### Adjustment of pressure to set the lattice parameter a of SrTi2PbS6 (P4/mmm)

For SrTi2PbS6 (P4/mmm), the pressure is adjusted until the calculated lattice parameter a lies within 0.003 Å of 4.689 Å. All runs use PBEsol in GPAW. Only the settings 0, 1, 2 and 3 GPa can be computed.

At 0 GPa the calculation yields 4.708 Å. It is known that pressure usually shortens the lattice parameters. With the present value too high, the next run uses 2 GPa and gives 4.673 Å. From the last two runs a linear estimate gives about 1.1 GPa, so the next run is at 1 GPa, the nearest setting to it. It returns 4.690 Å. With this result the target of 4.689 Å is reached within the tolerance, and the search stops.